## Searching crystals of two elements for a target maximum zone-centre phonon frequency without LO shift

Which of these 9 crystals of two elements has a maximum zone-centre phonon frequency without LO shift of 88.50 cm⁻¹, within 10.00 cm⁻¹? I calculated the maximum zone-centre phonon frequency without LO shift with WC in Quantum ESPRESSO, one candidate at a time. From earlier calculations I have the volume per atom for every candidate:

```
candidate  structure  volume per atom (Å³)
CsI        rock salt                 56.31
CsF        rock salt                 26.44
CsCl       rock salt                 41.32
PbTe       NiAs type                 33.98
NiSi2       fluorite                 13.14
CsBr       rock salt                 46.96
InN        rock salt                 12.56
RbBr       rock salt                 40.48
AlCo       CsCl type                 11.24
```

Earlier results for crystals of two elements show that those with a larger volume per atom mostly have a lower maximum zone-centre phonon frequency without LO shift. I used this to guide the choice.

I began with CsI and got 60.09 cm⁻¹. Too low. I moved to CsCl, whose volume per atom is smaller at 41.32 Å³, and got 94.86 cm⁻¹. This crystal fits the target within the tolerance, and I stopped the search after two runs.